The aim here is to find the biaxial strain in the (001) plane at which KNbF6 (P4_2/mcm) has a volume per atom of 18.26 Å³, to within 0.04 Å³, using PBE in Quantum ESPRESSO. Runs are only possible at the following settings: -1, 0, +1 and +2 %.

The first run, at +2 %, gives 18.35 Å³.

So far the value is too high. Since stretching a crystal usually gives it more volume, the next run moves to the side that this points to, with +1 %, and gives 18.14 Å³.

The target of 18.26 Å³ falls in the gap between two neighbouring settings, +1 % and +2 %. Since neither result is within the tolerance, there is no setting to report. The best available is +2 %, which gives 18.35 Å³, and a linear estimate between the two places the target at about +1.6 %.